## Net spin moment per atom of films that contain iron: search for a target value

The task is to find which of 13 films that contain iron has a net spin moment per atom of 1.35 μB, within 0.06 μB. The net spin moment per atom is calculated for one candidate at a time with PBEsol in VASP 6.6.1. Values of density of states near the Fermi level for each candidate, from earlier calculations, are listed below.

| candidate | crystal structure | film | DOS within 0.2 eV of the Fermi level (states/eV per atom) |
|---|---|---|---|
| MnFe2(001) | Fmmm | 11.9 Å | 1.3 |
| FeNiF4(010) | Cmmm | 10.1 Å | 0.8 |
| FePt2Ru(110) | – | 8 Å, Ru at the surface | 1.5 |
| GaFe3(0001) | P6_3/mmc | 4.1 Å | 1.2 |
| FeCoPd(110) | I4mm | 5.8 Å | 1.1 |
| Fe3Pt(111) | – | 11 Å, Fe at the surface | 1.2 |
| MgFeCuMo(110) | P4mm | 7.5 Å | 0.8 |
| FeNiB2(010) | Amm2 | 4.3 Å | 0.8 |
| GaFeCo2(110) | – | 8 Å, Ga at the surface | 0.6 |
| FeCoNi(110) | I4mm | 8.7 Å | 1.1 |
| FeCo2Ge(110) | Heusler | 4.0 Å | 0.9 |
| Fe4Ni(110) | I4/m | 8.8 Å | 1.1 |
| FeCoPt2(110) | Pmmm | 6.5 Å | 1.0 |

In earlier results for films that contain iron, density of states near the Fermi level and net spin moment per atom mostly increase together. Candidates are chosen accordingly.

The first candidate is Fe3Pt(111). Its net spin moment per atom comes out as 2.12 μB. Too high. Moving to a lower density of states near the Fermi level, the next run is FeCo2Ge(110) (density of states near the Fermi level 0.9 states/eV per atom), with a result of 1.27 μB. Below target. Next is FeCoPt2(110), with a higher density of states near the Fermi level (1.0 states/eV per atom). Result: 1.43 μB. The search terminates here, after three runs, with no crystal found. The current results, read against the search rule, indicate a density of states near the Fermi level between 0.9 states/eV per atom and 1.0 states/eV per atom for the wanted crystal. No remaining candidate has a density of states near the Fermi level within these limits. The closest computed value was 1.43 μB, for FeCoPt2(110).